## Setting the volume per atom of CdS (wurtzite) by varying the strain along [0001] under uniaxial stress

Which strain along [0001] under uniaxial stress gives CdS (wurtzite) a volume per atom of 25.180 Å³, within 0.020 Å³? We address this with r2SCAN+D3(BJ)-ATM calculations in the unnamed code. Calculations are available only at -2, -1, 0, +1 and +2 %.

The initial setting is 0 %. It yields 25.102 Å³. The current result is too low. It is known that stretching a crystal usually gives it more volume. This points to +2 %, which yields 25.267 Å³.

The last two runs define a straight line. This line meets the target at about +0.9 %. We use +1 %, the nearest available setting, and obtain 25.185 Å³. With this result inside the tolerance, the search stops.